A search is made among 15 crystals with the Heusler structure for an elastic constant C44 of 111.8 GPa, within 4.0 GPa. One candidate at a time is calculated, with MACE-MPA-0 in MACE 0.3.16. Earlier calculations give the following values of mean nearest-neighbour distance for the candidates.

```
candidate  mean nearest-neighbour distance (Å)
LiMg2Ag                                 2.8888
MnInCo2                                 2.6079
TiAlNi2                                 2.5464
MnMo2Si                                 2.5918
VAlCo2                                  2.4887
Li2LaCd                                 3.1244
TmInAu2                                 3.0103
TaAgRu2                                 2.7317
Ta2CoW                                  2.7316
TiAl2Ni                                 2.6153
GdLuIn2                                 3.2537
CoAg2Sn                                 2.8287
Mg2CdAu                                 2.9223
AlRu2W                                  2.6446
TbGaCd2                                 3.0929
```

The choice was guided by earlier results for crystals with the Heusler structure: where the mean nearest-neighbour distance is larger, the elastic constant C44 is mostly lower.

A first calculation, for TbGaCd2, gives 17.8 GPa. Below target, so the next candidate has a smaller mean nearest-neighbour distance: VAlCo2 at 2.4887 Å, giving 114.7 GPa. This crystal matches the target, so the search is stopped. Total: two runs.